## Search over thickness of a film with (110) faces for a target band gap of CdS (zinc blende)

The question was at which thickness of a film with (110) faces the band gap of CdS (zinc blende) reached 1.750 eV, within 0.010 eV. I answered it with calculations using PBE+D3 in SIESTA 5.4.2. Only the settings 6.2, 8.2, 10.3 and 12.4 Å were available for runs, so I could not check anything in between.

The starting point was 8.2 Å, and the run there gave 1.860 eV.

This was too high. With only one result I could not tell which way to move, so the second run was at 6.2 Å, giving 1.917 eV.

Wrong direction. The next run, at 10.3 Å on the other side, gave 1.749 eV.

At 10.3 Å the result was 1.749 eV, which met the target of 1.750 eV. That made three runs altogether.

For reference, these were all the runs, in the order they were done:

| thickness (Å) | band gap (eV) |
|---|---|
| 8.2 | 1.860 |
| 6.2 | 1.917 |
| 10.3 | 1.749 |